For Ga2O3 (R-3), I searched for the share of Ga replaced by Sc that brings the formation energy to -2.526 eV/atom ± 0.090 eV/atom. All runs used PBEsol in the unnamed code. In this setup, runs are possible only at 0, 25, 50, 75 and 100 %.

At 75 %, the first result was -3.115 eV/atom. The value is below the target. To find the direction, I tried 25 %, which gave -2.262 eV/atom. From a straight line through the last two runs I expected the target near 40 %. The run at 50 %, the nearest setting, gave -2.707 eV/atom. This search stops without a setting that meets the tolerance. The target of -2.526 eV/atom falls between the results of the adjacent settings 25 % and 50 %, and neither is close enough. The best available is 50 %, which gave -2.707 eV/atom. A linear estimate between them places the target at about 40 %.

Below I list the complete set of runs described so far, ordered as they were made.

```
share replaced (%)  formation energy (eV/atom)
75                                      -3.115
25                                      -2.262
50                                      -2.707
```